The study seeks the share of B replaced by C at which OsB2 (Pmmn) has a distance to the site's neighbours of 1.7634 Å, within 0.0100 Å. We run PBE in CP2K to find it. Runs are available at 0, 6.25, 12.5 and 25 % and at no other setting.

Our first run uses 25 % and returns 1.5990 Å. The opening run at the edge of the range returns a value below the target. That leaves settings on one side only, and 12.5 % comes next, with a result of 1.7564 Å. With this the search reaches 1.7634 Å within the tolerance and stops.